**A crystal of the required Young's modulus among crystals that contain zinc**

The target was a Young's modulus of 48.3 GPa, with a tolerance of 3.0 GPa, and the candidates were 12 crystals that contain zinc. Each run used MACE-MPA-0 in MACE and covered a single candidate. Before the search, we gathered the mean nearest-neighbour distance of each candidate from earlier calculations:

```
candidate	structure	mean nearest-neighbour distance (Å)
Mg6ZnS7	I-4m2	2.4488
MgTi2ZnO6	Cm	1.8716
ZnSnO2	C2/m	2.1313
LiZn7	P-6m2	2.7286
ZnAlAsSe	R3m	2.4544
ZnNi2Ge	Heusler	2.5228
MgZnSn2O4	P4/mmm	2.3438
Zn3HgTe2S2	P3m1	2.5048
ZnCdSn2Sb4	I-4	2.7410
MgZn3Se4	Pmm2	2.5048
Zn7CuO8	Amm2	1.9944
MgZn4O5	I-4m2	2.0002
```

Among crystals that contain zinc, earlier results showed that the Young's modulus was mostly lower where the mean nearest-neighbour distance was larger. The search followed this trend.

The search started with ZnNi2Ge. Its Young's modulus was 54.6 GPa.

The last value exceeded the target, so LiZn7, with its larger mean nearest-neighbour distance of 2.7286 Å, was calculated next, giving 47.9 GPa.

The result was within the tolerance of the target, which identified this crystal as the one sought.